# Matching a required lattice parameter c of Nb6P5C (P2/m) through the pressure

I wanted to know at which pressure the lattice parameter c of Nb6P5C (P2/m) would come to 8.597 Å, within 0.006 Å. This was worked out with PBEsol calculations in VASP. Runs were possible only at the settings 0, 3, 6 and 9 GPa, so the calculations were limited to these values.

The first run, at 0 GPa, gave 8.723 Å. At this point the value was too high. From physics, pressure usually shortens the lattice parameters. Following this, 6 GPa was run next and gave 8.639 Å. From a straight line through the two most recent runs, the target lay at about 9.0 GPa. The next run was made at 9 GPa, the nearest available setting, and gave 8.597 Å. This result was close enough to the target of 8.597 Å, and the search was stopped after three runs.